Search among crystals of space group P4/mmm that contain nitrogen for a wanted longitudinal speed of sound

The task was to find which of 13 crystals of space group P4/mmm that contain nitrogen had a longitudinal speed of sound of 6.8 km/s, within 0.2 km/s. The longitudinal speed of sound was calculated with PET-OMAD-S in UPET for one candidate at a time. The following table lists the mean atomic mass, already known for each candidate.

```json
[
  {"candidate": "Sr2CaBiN", "mean atomic mass (u)": 87.66},
  {"candidate": "Sr2CaSbN", "mean atomic mass (u)": 70.22},
  {"candidate": "Ba2CaBiN", "mean atomic mass (u)": 107.55},
  {"candidate": "ZrTaCN", "mean atomic mass (u)": 74.55},
  {"candidate": "SrCa2BiN", "mean atomic mass (u)": 78.15},
  {"candidate": "ZrTiCN", "mean atomic mass (u)": 41.28},
  {"candidate": "Nb4CN3", "mean atomic mass (u)": 53.21},
  {"candidate": "Sc2AlBN4", "mean atomic mass (u)": 22.97},
  {"candidate": "TaMoN2", "mean atomic mass (u)": 76.23},
  {"candidate": "ZrMoCN", "mean atomic mass (u)": 53.30},
  {"candidate": "Hf2SN", "mean atomic mass (u)": 100.76},
  {"candidate": "ZrNbCN", "mean atomic mass (u)": 52.54},
  {"candidate": "SrCa2SbN", "mean atomic mass (u)": 60.71}
]
```

We used a trend seen in earlier results for crystals of space group P4/mmm that contain nitrogen: a higher mean atomic mass mostly went with a lower longitudinal speed of sound.

The search began with Sr2CaBiN. Its longitudinal speed of sound was calculated as 4.2 km/s. That was too low, so a crystal with a lower mean atomic mass came next: ZrMoCN, whose mean atomic mass was 53.30 u. It gave 7.4 km/s. From the last two results, a linear estimate pointed to a mean atomic mass of about 59.74 u. Among the remaining candidates, SrCa2SbN was closest, with 60.71 u, and its result was 5.3 km/s. After three runs, the search was stopped. The results and the search rule placed the mean atomic mass of the wanted crystal between 53.30 u and 60.71 u, and no remaining candidate had a value there. Of the crystals computed, ZrMoCN came closest, with 7.4 km/s against the target of 6.8 km/s.